We seek the biaxial strain in the (001) plane at which CsPH2O4 (P2_1/m) has a minimum direct gap of 5.295 eV (tolerance 0.008 eV). The minimum direct gap is calculated with PBE, using VASP. Calculations can only be run at the following settings: -1.5, -0.75, 0, +0.75 and +1.5 %.

At 0 % the result is 5.214 eV. Too low, but the direction cannot be judged from one point. A second run at +0.75 % gives 5.173 eV.

A linear estimate from the last two runs puts the target near -1.48 %. We take the closest setting, -1.5 %, and obtain 5.297 eV. The target of 5.295 eV is met at -1.5 % (5.297 eV), after three runs.